**The pressure at which CdF2 (fluorite) reaches the target maximum zone-centre phonon frequency without LO shift**

For CdF2 (fluorite), the maximum zone-centre phonon frequency without LO shift is to be brought to 312.53 cm⁻¹, within 2.00 cm⁻¹, by varying the pressure. Calculations with PBEsol in Quantum ESPRESSO 7.5 supply the values. Results can be obtained at 0, 2.5, 5 and 10 GPa, but not at intermediate settings.

The first run, at 0 GPa, gives 301.28 cm⁻¹.
A value too low at the extreme setting leaves settings on one side only. Of these, 2.5 GPa comes next. Its result is 313.46 cm⁻¹.
The target was 312.53 cm⁻¹. This result is within the tolerance, so no further run is needed.
By interpolation between the runs, the value of exactly 312.53 cm⁻¹ falls at about 2.31 GPa.